The task: among 10 crystals of two elements, find a crystal with a band gap of 2.1 eV, within 0.2 eV. VASP 6.6.1 with HSE06 calculates one candidate after another. The crystal structures come from an earlier relaxation with PBE.

The following table shows the mean atomic mass, known in advance for every candidate.

| candidate | structure | mean atomic mass (u) |
|---|---|---|
| Si5Sn3 | Pm | 62.07 |
| GeSe2 | I-42d | 76.86 |
| MoSi2 | P6_222 | 50.71 |
| ScF3 | R-3c | 25.49 |
| WSe3 | ReO3 type | 105.19 |
| In2O | Pn-3m | 81.88 |
| Na2Se | P6_3/mmc | 41.65 |
| SiSn | Pmm2 | 73.40 |
| AlN | P6_3/mmc | 20.49 |
| BAs | wurtzite | 42.87 |

The choice follows a trend from earlier results for crystals of two elements: those with a higher mean atomic mass mostly have a smaller band gap.

1. The first candidate, Si5Sn3, gives 0.7 eV.
2. The value falls short, so the search moves to a lower mean atomic mass. MoSi2, at 50.71 u, returns 0.6 eV.
3. Against the rule of thumb, MoSi2 takes us further from the target. The mean atomic mass does not decide the outcome alone. Since the value is too low, we choose Na2Se, with a lower mean atomic mass of 41.65 u. The calculation gives 2.0 eV.

With this result, the search has found the crystal it needs.